Which pressure gives YOs2ReSi2 (Cmmm) the wanted mean nearest-neighbour distance

I looked for the pressure at which the mean nearest-neighbour distance of YOs2ReSi2 (Cmmm) comes to 2.5527 Å, within 0.0010 Å, using PBE in GPAW. We can only run the calculations at 0, 1.5, 3, 4.5 and 6 GPa.

I started at 0 GPa, which gives 2.5736 Å. The value so far is too high. Since pressure usually brings the atoms closer together, the next run was 1.5 GPa, which gave 2.5681 Å. From a straight line through the last two points, the target falls at about 5.7 GPa. At 6 GPa, the nearest setting, the result is 2.5523 Å. That is close enough to 2.5527 Å, so no further runs are needed.